## Search for the biaxial strain in the (0001) plane that gives TiCd2SnO6 (R3) a target minimum direct gap

The question is at which biaxial strain in the (0001) plane the minimum direct gap of TiCd2SnO6 (R3) reaches 2.825 eV, within 0.020 eV. Calculations with r2SCAN in VASP 6.6.1 answer it. Calculations can be performed at -1.6, -0.8, 0, +0.8 and +1.6 % and at no other setting.

Run 1: 0 %. Result: 2.940 eV. The value is too high. A single run cannot show the direction. So a second run is made at +0.8 %, giving 2.873 eV.

The last two results define a straight line. It meets the target near +1.37 %. The next run is at +1.6 %, the nearest available setting, and gives 2.797 eV. The search ends without a match. The target, 2.825 eV, falls between the results for +0.8 % and +1.6 %. These two settings are adjacent. Neither lies within the tolerance. The best result is 2.797 eV, obtained with +1.6 %. Interpolating linearly gives about +1.31 %.

The table below lists all runs described above, in the order in which they were made.

| strain (%) | minimum direct gap (eV) |
|---|---|
| 0 | 2.940 |
| 0.8 | 2.873 |
| 1.6 | 2.797 |